The target is a density of 6.19 g/cm³ (within 0.01 g/cm³) for VN (WC type). Calculations with SevenNet-l3i5 in SevenNet locate the required strain along [1-100] under uniaxial stress. The accessible settings are limited to 0, +1, +2 and +3 %.

Initially, at 0 %, the value is 6.25 g/cm³. Physical reasoning sets the next step: stretching a crystal usually lowers its density. As the value is too high, the search continues at +1 % and obtains 6.22 g/cm³.

From a straight line through the two latest results, the target lies near +2.0 %. We use +2 %, the closest setting, and obtain 6.19 g/cm³. The result agrees with the target of 6.19 g/cm³ within the tolerance, and the search is complete.

The table below collects every run reported here, ordered as carried out.

| strain (%) | density (g/cm³) |
|---|---|
| 0 | 6.25 |
| 1 | 6.22 |
| 2 | 6.19 |